I want to find the pressure at which Sr2TiBr2N2 (I4/mmm) has a volume per atom of 16.273 Å³, to within 0.200 Å³. The runs use PBEsol in VASP 6.6.1. For reference, the settings that can be run are 0, 5, 10, 15 and 20 GPa. Values in between cannot be computed directly.

The first run, at 0 GPa, gives 19.557 Å³. The value so far is too high. Since pressure lowers the volume per atom, the next run moves to 5 GPa, which gives 17.893 Å³. Linearly, the last two runs point to about 9.9 GPa. The run at 10 GPa, as close as the settings allow, gives 17.016 Å³. A straight line through the last two runs reaches the target at about 14.2 GPa. The nearest available setting is 15 GPa, which gives 16.357 Å³. This lies within the tolerance of the target, so the search ends here.

The runs described so far are listed below in the order in which they were done.

\begin{tabular}{lr}
\hline
pressure (GPa) & volume per atom (Å³) \\
\hline
0 & 19.557 \\
5 & 17.893 \\
10 & 17.016 \\
15 & 16.357 \\
\hline
\end{tabular}